We seek the pressure at which NaCl (rock salt) has a change in volume per atom of -6.348 % (tolerance 0.400 %). The change in volume per atom is calculated with r2SCAN, using VASP. The available settings are 1, 2, 3 and 4 GPa. Runs cannot be performed anywhere else.

We start at 4 GPa and obtain -10.444 %. Since the first run was already at an end of the range and came out too low, all remaining settings lie on one side. 3 GPa is next and gives -8.417 %. A linear estimate from the last two runs puts the target near 2.0 GPa. We take the closest setting, 2 GPa, and obtain -6.085 %. The result agrees with the target of -6.348 % within the tolerance, so no further runs are needed.

The following table sets out each run in turn, in the order in which the calculations were made.

\begin{tabular}{lr}
\hline
pressure (GPa) & change in volume (\%) \\
\hline
4 & -10.444 \\
3 & -8.417 \\
2 & -6.085 \\
\hline
\end{tabular}